A crystal with a minimum direct gap of 1.1 eV, to within 0.1 eV, is to be found among 12 crystals with the half-Heusler structure. Each candidate is calculated in turn with PBEsol in GPAW. Prior to these calculations, all structures were relaxed with r2SCAN. Known values of the mean atomic mass for the candidates are given in the following table.

| candidate | mean atomic mass (u) |
|---|---|
| YPtSb | 135.2 |
| TiRhAs | 75.2 |
| ZrRhAs | 89.7 |
| LiMgN | 15.1 |
| TiRuTe | 92.2 |
| TiCoSb | 76.2 |
| HfRhAs | 118.8 |
| LiMgAs | 35.4 |
| HfNiSn | 118.6 |
| LiMgP | 20.7 |
| TiCoBi | 105.3 |
| ZrCoSb | 90.6 |

A trend known from earlier results for crystals with the half-Heusler structure was used: a higher mean atomic mass mostly goes with a smaller minimum direct gap.

1. For the first candidate, LiMgN, a value of 2.4 eV is found.
2. The last value lies above the target. Moving to a higher mean atomic mass, ZrCoSb (90.6 u) is calculated, and 1.8 eV is obtained.
3. Since the value is too high, a candidate with a higher mean atomic mass is chosen. YPtSb (135.2 u) gives 0.2 eV.
4. A straight line through the last two results puts the target at a mean atomic mass of about 110.1 u. Of the remaining candidates, TiCoBi comes closest with 105.3 u, and it gives 1.6 eV.
5. The straight line through the two latest results indicates a mean atomic mass of about 116.0 u. Among those left, HfNiSn, at 118.6 u, is nearest. It yields 1.1 eV.

The target 1.1 eV is thereby met, so this crystal was taken as the one looked for.